Search over biaxial strain in the (001) plane for a given strain normal to the plane of Hg6Te3SeS2 (Cm)

The runs below seek the biaxial strain in the (001) plane at which Hg6Te3SeS2 (Cm) has a strain normal to the plane of 2.1 %, within 0.2 %. All of them were carried out with Stillinger-Weber in LAMMPS. Because runs are possible only at -2, -1, +1 and +2 %, any setting outside this list lies beyond what the data set can address.

The initial run is made at +2 % and gives -2.3 %. The result up to here was too low. Given that a crystal that is stretched in a plane usually gets thinner across it, the appropriate next setting was +1 %, and it gave -1.1 %.

From a straight line through the previous two points, the target should lie at about -1.7 %. The run at -2 %, the closest setting available, returns 2.2 %. This meets the target of 2.1 % within the tolerance, and the search stopped after three runs in total.